Calculations with PBEsol in VASP 6.6.1 are made one candidate at a time, to find which of 12 crystals of space group I4/mmm has a formation energy of -0.261 eV/atom, within 0.060 eV/atom. Already on hand for all candidates is the mean atomic mass, given below.

```
candidate    mean atomic mass (u)
Sc2CuO4                     31.06
FeNi2Pd                     69.91
Sc2Ga2As3N                  58.52
Au3Sn                      177.41
SrMgInAg                    83.65
GaIn2Ag12Sn                107.03
Cs2CuCl4                    67.31
Ni2PdSi6                    43.59
NbRe2                      155.11
NbW2                       153.53
Cu2Rh                       76.67
Na2PdH2                     30.88
```

A useful pattern holds for crystals of space group I4/mmm in earlier results: a higher mean atomic mass mostly comes with a higher formation energy. First up is NbW2, with a result of -0.071 eV/atom. Above the target, then. Next in line is GaIn2Ag12Sn, chosen for its lower mean atomic mass of 107.03 u, and it gives -0.037 eV/atom. Here GaIn2Ag12Sn goes the wrong way, which shows that mean atomic mass is not the whole story. The search continues. Since the value is above the target, SrMgInAg follows, its mean atomic mass of 83.65 u being lower. It returns -0.204 eV/atom. That matches the target of -0.261 eV/atom, so this crystal is the one sought.